**Search over pressure for a chosen lattice parameter a of Ta2NbC3 (P-3m1)**

I looked for the pressure that gives Ta2NbC3 (P-3m1) a lattice parameter a of 3.1588 Å, allowing 0.0010 Å either way. The calculations use PBE in VASP. The available runs cover 0, 1.5, 3 and 6 GPa and nothing in between.

At 0 GPa the result is 3.1687 Å. With the value too high, I used what is known from physics: pressure usually shortens the lattice parameters. That pointed me to 1.5 GPa, and the run gave 3.1638 Å. The linear estimate from the last two points is 3.0 GPa. I take 3 GPa as the nearest available setting. It gives 3.1589 Å. That is close enough, so no further runs were needed.

The table below gives every run, in the order in which I ran them.

```json
[
  {"pressure (GPa)": 0, "a (Å)": 3.1687},
  {"pressure (GPa)": 1.5, "a (Å)": 3.1638},
  {"pressure (GPa)": 3, "a (Å)": 3.1589}
]
```